**Search over strain along [0001] under uniaxial stress for a wanted minimum direct gap of ZnSnO3 (R3c)**

Sought: the strain along [0001] under uniaxial stress at which ZnSnO3 (R3c) has a minimum direct gap of 3.14 eV, within 0.01 eV. Calculations with HSE06 in VASP 6.6.1. The structures used had been relaxed with r2SCAN. The available settings are limited to 0, +0.75, +1.5 and +2.25 %.

First run at +2.25 % gives 3.01 eV. +1.5 % is tried next, as the first run, made at the outermost setting, came out too low and left settings on one side only. Result: 3.05 eV. By a straight line through the last two runs, the target lies at about -0.19 %. Run at 0 %, the nearest available: 3.14 eV. That matches 3.14 eV within tolerance, and the search stops here, after three runs.